Search over share of Sr replaced by Li for a target density of states near the Fermi level in Sr (bcc)

For Sr (bcc) we set out to find the share of Sr replaced by Li at which its density of states near the Fermi level reaches 1.00 states/eV per atom, within 0.04 states/eV per atom, by calculation with LDA (VWN) in FLEUR. We took the crystal structures as relaxed earlier with PBEsol. Only the settings 0, 25, 50, 75 and 100 % were available for runs, and no values between them have been computed.

At 25 %, the first calculation returned 1.12 states/eV per atom. Since the value was above the target and one run alone gave no indication of direction, we tried 0 % next and obtained 1.25 states/eV per atom. The last two runs, joined by a straight line, point to about 48 %. At 50 %, the nearest setting we could use, the calculation gave 0.97 states/eV per atom. That is close enough to the target of 1.00 states/eV per atom, and no further runs were needed.